Using UPET with PET-MAD-S 1.6, I determine at which pressure the volume per atom of ScAl2InO6 (P-3m1) is 10.60 Å³, to within 0.02 Å³. I can run the calculations only at the following settings: 0, 3, 6 and 9 GPa.

I begin with a run at 3 GPa and obtain 10.46 Å³. The result so far is too low. Since pressure lowers the volume per atom, I move to 0 GPa, which gives 10.61 Å³. This is close enough to 10.60 Å³, so no further run is needed. Interpolating the results, exactly 10.60 Å³ corresponds to about 0.20 GPa.